Among 13 crystals of space group Amm2, which one reaches a density of 5.99 g/cm³, within 0.10 g/cm³? We calculate the density with PBE in Quantum ESPRESSO 7.5, candidate by candidate.

Each candidate's mean atomic mass is known in advance, as follows:

| candidate | mean atomic mass (u) |
|---|---|
| Mg3B5C | 15.44 |
| ZnBe3O4 | 19.55 |
| CsNbO3 | 54.76 |
| NiPdGe | 79.25 |
| ZrNbGe2O6 | 42.54 |
| Ga3InAsN3 | 55.12 |
| Na2Au2TeSe | 107.75 |
| KScTi2O6 | 27.58 |
| YScSb4 | 103.48 |
| Nb6Si2CN3 | 55.64 |
| Ga2In6Te7S | 109.60 |
| In3B5C | 45.61 |
| CaTi2PbSO5 | 45.51 |

For crystals of space group Amm2, mean atomic mass and density tend to rise together. A higher mean atomic mass mostly means a higher density. This trend steers the search. We start with KScTi2O6. The result is 3.72 g/cm³. Below the target, so we move to a higher mean atomic mass. NiPdGe (79.25 u) yields 9.48 g/cm³. The linear estimate from the last two results is a mean atomic mass of about 47.94 u. Among the remaining candidates, In3B5C is nearest, with 45.61 u. The result is 5.80 g/cm³. We are below the target. We pick a crystal with a higher mean atomic mass. That is CsNbO3, with 54.76 u, and it gives 4.71 g/cm³. This goes against the rule of thumb: CsNbO3 lies further from the target. The mean atomic mass alone does not decide the outcome. We go on. We are below the target. We pick a crystal with a higher mean atomic mass. That is Nb6Si2CN3, with 55.64 u, and it gives 7.02 g/cm³. Too high. The next choice is Ga3InAsN3, whose mean atomic mass is lower, at 55.12 u. Its result is 5.93 g/cm³. This is the crystal we wanted. No further candidates are needed.